# Matching a wanted formation energy within crystals of four elements

The goal is a formation energy of −0.57 eV/atom, within 0.08 eV/atom, found among 10 crystals of four elements. The formation energy of each candidate is calculated in turn with PBEsol in VASP.

Earlier calculations give the mean nearest-neighbour distance for each candidate:

| candidate | structure | mean nearest-neighbour distance (Å) |
|---|---|---|
| Zr2Hf2NbN5 | Cm | 2.218 |
| KYNb2O6 | I-42m | 2.115 |
| CrFeCu2Sb2 | P4mm | 2.643 |
| Mn2Ni4PdPt | Pmm2 | 2.508 |
| Ge4SnPb4C | R3m | 2.576 |
| Al5As2P2N | R3m | 2.248 |
| Mg3Zn4HgS8 | R3m | 2.356 |
| ZrTi2MoSi4 | Pmmm | 2.572 |
| TiCrPC | Pm | 2.098 |
| ScAl2GaP4 | Pm | 2.382 |

Among crystals of four elements, a larger mean nearest-neighbour distance has mostly gone with a higher formation energy in earlier results. That guides the choice here. Candidate one is CrFeCu2Sb2, which gives 0.25 eV/atom. Since the result is too high, we turn to Mn2Ni4PdPt, which has a smaller mean nearest-neighbour distance (2.508 Å). It gives −0.14 eV/atom. The linear estimate is a mean nearest-neighbour distance of about 2.359 Å. Mg3Zn4HgS8, whose mean nearest-neighbour distance is 2.356 Å, comes nearest and gives −0.94 eV/atom. By a linear estimate, the target needs a mean nearest-neighbour distance of about 2.426 Å. Among the remaining crystals, ScAl2GaP4 is closest at 2.382 Å. Its result is −0.57 eV/atom. That fits the target of −0.57 eV/atom. The crystal is found after four runs.